Among 10 crystals of the WC type, I want the one whose product of resistivity and mean free path comes to 12.363 ×10⁻¹⁶ Ω m² within 0.400 ×10⁻¹⁶ Ω m². The product of resistivity and mean free path is calculated with PBE in VASP, candidate by candidate.

For each candidate the volume per atom is already known from earlier calculations, as follows.

\begin{tabular}{lr}
\hline
candidate & volume per atom (Å³) \\
\hline
ZrHf & 22.92 \\
IrRu & 14.13 \\
MoN & 10.20 \\
AlAg & 16.90 \\
TiAl & 16.68 \\
WGe & 16.15 \\
AlNi & 12.59 \\
AlCo & 12.29 \\
CoRh & 12.83 \\
AlCu & 13.75 \\
\hline
\end{tabular}

Among crystals of the WC type, a larger volume per atom has mostly gone with a larger product of resistivity and mean free path in earlier results, so I let the volume per atom guide my choice. I begin with WGe and get 21.866 ×10⁻¹⁶ Ω m². Above target, so I go to MoN, with a smaller volume per atom of 10.20 Å³, and get 5.595 ×10⁻¹⁶ Ω m². Drawing a straight line through the last two points, I expect the target near a volume per atom of 12.67 Å³. I take AlNi (12.59 Å³) and get 10.208 ×10⁻¹⁶ Ω m². Taking the last two results as a straight line, the target lies at a volume per atom near 13.71 Å³, so I calculate AlCu (13.75 Å³) next: 12.362 ×10⁻¹⁶ Ω m². That is the one. I stop here.